To find the pressure that brings the lattice parameter a of Ti (bcc) to 3.2267 Å (within 0.0030 Å), I ran a series of PBE calculations with Quantum ESPRESSO 7.5. You can't pick an arbitrary value here. Runs are possible only at 0, 1.5, 3 and 6 GPa.

The run at 0 GPa is the starting point, and it yields 3.2560 Å.

The value so far is too high. Since pressure usually shortens the lattice parameters, the next setting to try is 1.5 GPa, and that gives 3.2412 Å.

The linear estimate through the last two runs is about 3.0 GPa. Running the nearest setting, 3 GPa, gives 3.2271 Å.

The run at 3 GPa gives 3.2271 Å, which meets the target of 3.2267 Å. In all, that was three runs.

Here is the full list of runs, in the order I ran them:

| pressure (GPa) | a (Å) |
|---|---|
| 0 | 3.2560 |
| 1.5 | 3.2412 |
| 3 | 3.2271 |